For Ta7WSi2C6 (Cm), the question is which strain along [001] under uniaxial stress brings the volume per atom to 12.797 Å³ within 0.007 Å³. Calculations with PBE in GPAW were used to find out. It should be said that runs could only be carried out at -1.6, -0.8, 0, +0.8 and +1.6 %, and no intermediate settings were considered.

The first run, at 0 %, gives 12.764 Å³. It is known that stretching a crystal usually gives it more volume. As the result up to this point was too low, this pointed towards +1.6 %, which gave 12.824 Å³.

A straight line through the last two runs reaches the target at about +0.88 %. The nearest available setting is +0.8 %, which gives 12.796 Å³. This is within the tolerance, so the search ended here.